The task is to find the shear strain between [010] and [100] at which Al4RuOs (C2/m) has a mean nearest-neighbour distance of 2.554 Å, to within 0.002 Å. The mean nearest-neighbour distance is calculated with PET-MAD-S 1.6 in UPET. Calculations can only be carried out at the following settings: 0, +1.2, +2.4 and +3.6 %.

We start at +1.2 %. The result is 2.581 Å.

This is too high, and a single run does not show which way to go, so a second run is made at +3.6 %. It gives 2.555 Å. No more runs are needed, since this result is within the tolerance of the target.